## Data on MgGeP2 (I-42d): strain normal to the plane versus biaxial strain in the (100) plane

Calculations with LDA in CP2K 2026.2 were used to determine at which biaxial strain in the (100) plane the strain normal to the plane of MgGeP2 (I-42d) comes to -0.9 %, within 0.2 %. Runs are available at -2, -1, +1 and +2 % and at no other settings, which means the setting in question can only be one of these.

The first run, at -1 %, gives 1.0 %.

It is known that a crystal that is stretched in a plane usually gets thinner across it. With the current value too high, this pointed the search toward +1 %, and the run there gave -1.0 %.

That is close enough to -0.9 % to fall within the tolerance, and no further runs were needed.

Between the runs, a value of exactly -0.9 % would correspond to about +0.90 %.